Sought: a crystal, out of 14 crystals of space group P-6m2, whose density is within 0.20 g/cm³ of 10.22 g/cm³. Method: PBEsol. Program: VASP. One candidate per run. Each candidate is listed with its mean atomic mass, which is already known.

\begin{tabular}{lr}
\hline
candidate & mean atomic mass (u) \\
\hline
Rb2Mg2I3Br3 & 84 \\
GaAg2Au & 121 \\
InCuPd & 95 \\
InSb2P3 & 75 \\
Zr4AlInN2 & 67 \\
Co2GeP & 55 \\
Zn3Ge3B2C2 & 46 \\
LaScIn2O6 & 51 \\
Ni2BiAs & 100 \\
MnZnTe2 & 94 \\
Al7Ag & 37 \\
Y2AlAs3 & 72 \\
CuAg2Sn & 99 \\
VSnH & 57 \\
\hline
\end{tabular}

For crystals of space group P-6m2, earlier results indicate that the density is mostly higher when the mean atomic mass is higher. This is used to select candidates.

CuAg2Sn is taken first. Result: 9.45 g/cm³. Too low. Moving to a higher mean atomic mass, Ni2BiAs (100 u) is calculated next and gives 10.15 g/cm³. This meets the target within the tolerance, and the search among the crystals ends here.